**Finding the biaxial strain in the (001) plane at which Hf2VAlO8 (I-4) reaches a target volume per atom**

At which biaxial strain in the (001) plane does the volume per atom of Hf2VAlO8 (I-4) reach 10.72 Å³, within 0.02 Å³? Calculations with PBE in VASP 6.6.1 answer this. Runs can only be done at 0, +1.2, +2.4 and +3.6 %. Nothing in between is available.

At 0 %, the first calculation yields 10.41 Å³. We know that stretching a crystal usually gives it more volume. With the value so far too low, the next setting to try is +2.4 %. It gives 10.71 Å³. The target of 10.72 Å³ is met within the tolerance, and the search finishes after two runs.